### Search over share of Se replaced by S for a target band gap in SiSe2 (Ibam)

Calculations with PBE+D3(BJ) in the unnamed code were run to find the share of Se replaced by S that brings the band gap of SiSe2 (Ibam) to 2.580 eV, within 0.060 eV. Only the following settings are available for the runs: 0, 25, 50, 75 and 100 %.

The search begins at 75 %, which gives 2.289 eV. Since the value is too low and the direction is not yet known, a second run follows at 25 %, giving 1.727 eV. Wrong direction. Going to the other side, to 100 %, gives 2.611 eV. The target of 2.580 eV is met within the tolerance, and no further runs are needed. An interpolation between the runs places exactly 2.580 eV at about 97.6 %.

All runs described above are listed below in the order in which they were made.

| share replaced (%) | band gap (eV) |
|---|---|
| 75 | 2.289 |
| 25 | 1.727 |
| 100 | 2.611 |